### Which of the crystals that contain chlorine has the wanted minimum direct gap

The task is to find, among 11 crystals that contain chlorine, a crystal whose minimum direct gap is 8.78 eV within 0.20 eV. Calculations with G0W0@PBE in ABINIT treat one candidate after another. Before these calculations, the crystal structures had been relaxed with PBE.

For every candidate, the mean atomic mass is known in advance:

```json
[
  {"candidate": "KCl (zinc blende)", "mean atomic mass (u)": 37.3},
  {"candidate": "KCl (P6_3/mmc)", "mean atomic mass (u)": 37.3},
  {"candidate": "LiCl (wurtzite)", "mean atomic mass (u)": 21.2},
  {"candidate": "CsPbBrCl2 (P4/mmm)", "mean atomic mass (u)": 98.2},
  {"candidate": "Tl2BrCl (P4/mmm)", "mean atomic mass (u)": 131.0},
  {"candidate": "YH2Cl (P6/mmm)", "mean atomic mass (u)": 31.6},
  {"candidate": "CsRbICl (P4mm)", "mean atomic mass (u)": 95.2},
  {"candidate": "CsGeCl3 (R3m)", "mean atomic mass (u)": 62.4},
  {"candidate": "YClO (P4/nmm)", "mean atomic mass (u)": 46.8},
  {"candidate": "KCl (CsCl type)", "mean atomic mass (u)": 37.3},
  {"candidate": "Na2BrCl (P4/mmm)", "mean atomic mass (u)": 40.3}
]
```

Within crystals that contain chlorine, earlier results link a higher mean atomic mass to a smaller minimum direct gap in most cases. This points the search to the next candidate.

First comes YClO, whose minimum direct gap is 6.88 eV. The last value is too low. A lower mean atomic mass points to LiCl, at 21.2 u, which gives 8.83 eV. This crystal is therefore the one sought, and the search ends after two runs.